**Matching a required bulk modulus within crystals that contain lanthanum**

Among 13 crystals that contain lanthanum, which one has a bulk modulus of 37.69 GPa to within 5.00 GPa? I find out by calculating candidates one by one with PET-OMAD-S, in UPET 0.3.1. I list the mean nearest-neighbour distance of each candidate as found in earlier calculations.

| candidate | structure | mean nearest-neighbour distance (Å) |
|---|---|---|
| LaOs2Si2 | I4/mmm | 2.5605 |
| Ca2LaPC | P4mm | 2.4758 |
| La2WO6 | Ccce | 2.0604 |
| LaNi2B2C | I4/mmm | 1.8865 |
| SrLaCu4Si4 | Cmmm | 2.5513 |
| LaAgPb5 | P4/mmm | 3.1326 |
| La3TeS2 | I4/mmm | 2.9154 |
| CaLaBi | Cmm2 | 3.2255 |
| SrLa | P4/mmm | 3.7367 |
| LaPb3Te4 | Pm-3m | 3.2317 |
| LaRu3SiGe | P6_3/mmc | 2.5853 |
| LiLaGe | P6_3mc | 2.8244 |
| La2Al6AgAu | P4mm | 2.6787 |

Earlier results for crystals that contain lanthanum show that those with a larger mean nearest-neighbour distance mostly have a lower bulk modulus, and I use this to guide the choice.

The first candidate is LaNi2B2C, and its bulk modulus comes out as 161.56 GPa. Too high. I therefore pick LaAgPb5, whose mean nearest-neighbour distance is larger at 3.1326 Å, and obtain 45.47 GPa. The linear estimate through the last two points is a mean nearest-neighbour distance of 3.2161 Å. The nearest candidate still open is CaLaBi, with 3.2255 Å. The result is 37.78 GPa. This crystal meets the target of 37.69 GPa, so the search ends here.